Task: among 10 crystals of space group Cm, find one with a band gap of 3.9 eV, within 0.1 eV. The band gap is calculated one candidate at a time with PBE in Quantum ESPRESSO 7.5. Structures come from an earlier relaxation with PBEsol.

For all candidates, the mean atomic mass is available beforehand:

| candidate | mean atomic mass (u) |
|---|---|
| Cs4LiV2AgO8 | 55 |
| ZrHfSnPb3O9 | 77 |
| Si3Ge2C | 40 |
| YGa5N6 | 43 |
| Al4GaBN6 | 23 |
| Hg2SeS | 128 |
| Sc3AlIn2N6 | 40 |
| Ge2Pb3C | 130 |
| AlGa2InO6 | 38 |
| MgPb3Se2S2 | 108 |

For crystals of space group Cm, a higher mean atomic mass has mostly come with a smaller band gap in earlier results, and the choice uses this. To begin, YGa5N6 was calculated. It gives 1.7 eV. To bring the value up, the next candidate has a lower mean atomic mass: Al4GaBN6 (23 u). It returns 3.9 eV. Done in two runs: this crystal is the one that was looked for.